Which of these 9 crystals of space group P-6m2 has a minimum optical phonon frequency of 50 cm⁻¹, within 5 cm⁻¹? To answer that, the candidates were calculated one at a time with PBE in CP2K.

From earlier calculations, the bulk modulus of each candidate is already known:

| candidate | bulk modulus (GPa) |
|---|---|
| Ca3Se2S | 49.5 |
| ZrHfN2 | 253.3 |
| HfMoN2 | 286.9 |
| LaScO3 | 108.8 |
| Ge3C | 75.5 |
| Tl3BrCl2 | 16.6 |
| Ge3Pb | 45.0 |
| W2MoN3 | 351.2 |
| SrScGeH | 48.8 |

For crystals of space group P-6m2, earlier results suggest a trend: the bulk modulus and the minimum optical phonon frequency tend to rise together, so those with a higher bulk modulus mostly have a higher minimum optical phonon frequency. This guides which one to pick. The first candidate is ZrHfN2, and its minimum optical phonon frequency comes out at 146 cm⁻¹. The result is above the target. I therefore moved to a crystal with a lower bulk modulus, namely Tl3BrCl2 (16.6 GPa), which gives 24 cm⁻¹. The last two results, joined by a straight line, reach the target at a bulk modulus near 67.0 GPa. Ge3C is the nearest remaining candidate, at 75.5 GPa, and comes out at 51 cm⁻¹. This is close enough to the target of 50 cm⁻¹, so the search ends here, after three runs.